Goal: pick, from 13 films that contain oxygen, a crystal with an ionisation energy of 6.0 eV within 0.1 eV. The ionisation energy comes from PBEsol runs in Quantum ESPRESSO, one candidate at a time.

For each candidate, the mean nearest-neighbour distance is known from earlier calculations and appears in the following table.

```
candidate       crystal structure                   film  mean nearest-neighbour distance (Å)
Ba2TaBiO6(010)               C2/m                  6.0 Å                                2.100
KClO3(11-20)                  R3m                 11.4 Å                                1.757
GeO2(101)                  rutile                  9.7 Å                                1.814
SrHfO3(001)                  Pnma                 11.5 Å                                2.097
Hf2N2O(001)                  C2/c                  7.2 Å                                2.042
LiCoSeO(11-20)                R3m                  9.4 Å                                1.982
TaCrO4(110)                I4_1md                  9.3 Å                                1.900
Hf2Ti2SO7(100)                  –  8 Å, S at the surface                                1.935
Al3GaO6(11-20)                R-3                  9.7 Å                                1.821
ZnO(001)                rock salt                  8.5 Å                                2.121
YTaO4(010)                 P2_1/c                  4.9 Å                                1.929
Cd2SnO4(010)                 Pbam                 10.0 Å                                2.101
MgO(10-10)               wurtzite                  8.6 Å                                1.921
```

Within films that contain oxygen, a larger mean nearest-neighbour distance mostly means a lower ionisation energy, as earlier results show. This trend steers the selection.

Starting with MgO(10-10), we obtain 5.5 eV.

That is too low, so the next candidate has a smaller mean nearest-neighbour distance: Al3GaO6(11-20), at 1.821 Å. It gives 7.4 eV.

Fitting a straight line to the last two points gives a mean nearest-neighbour distance of roughly 1.895 Å. Of the remaining crystals, TaCrO4(110) comes closest at 1.900 Å. It yields 6.0 eV.

That result matches the target within the tolerance, and this crystal is the one the search looks for.